Lattice parameter b of CuO2 (Cmcm) as a function of pressure

This experiment determines, with PBE+D3(BJ) in VASP, the pressure at which CuO2 (Cmcm) has a lattice parameter b within 0.0400 Å of 9.9785 Å. The protocol allows calculations at 0, 5, 10 and 20 GPa and at no intermediate or further settings.

Starting at 20 GPa, the calculation yields 9.0953 Å. At this stage the result is too low, and pressure usually shortens the lattice parameters. Setting 10 GPa is therefore run next. It gives 9.4283 Å. Right direction, insufficient step. Next run at 5 GPa: 9.7169 Å. A straight line through the last two runs reaches the target at about 0.5 GPa. The nearest available setting is 0 GPa, which gives 9.9936 Å. This meets the target of 9.9785 Å within the tolerance, and the search stops here.